Using UPET 0.3.1 at the PET-MAD-S 1.6 level, I search 9 crystals that contain oxygen for a density of 7.101 g/cm³, with a tolerance of 0.060 g/cm³, calculating one candidate at a time.

For guidance, the table below gives the known mean atomic mass of each candidate.

```
candidate           mean atomic mass (u)
Ba3PtO4 (I4/mmm)                   83.88
HfSiGe2O8 (Cmm2)                   39.99
WGe2SnO8 (Cmm2)                    47.98
La2MgTiO6 (P2_1/c)                 44.60
BaTi2PbO6 (Fm-3m)                  53.63
AlAgW2O8 (P2/c)                    52.54
KTlO2 (R-3m)                       68.87
BaCdW2O8 (I-4)                     62.12
Ca2SO (P4/mmm)                     32.05
```

In earlier results for crystals that contain oxygen, candidates with a higher mean atomic mass mostly showed a higher density. I choose the next candidate accordingly.

The first candidate is Ca2SO, for which I obtain 2.802 g/cm³. Since the value is too low, the next candidate should have a higher mean atomic mass. I take Ba3PtO4 (83.88 u), which yields 7.678 g/cm³. With the result above the target, I move to KTlO2, whose mean atomic mass of 68.87 u is lower. The calculation gives 7.273 g/cm³. A linear estimate from the last two points gives a mean atomic mass of about 62.50 u. I therefore calculate BaCdW2O8, with 62.12 u the closest remaining, and get 7.098 g/cm³. This crystal matches the target of 7.101 g/cm³ within the tolerance, so it is the one I was looking for. The search took four runs.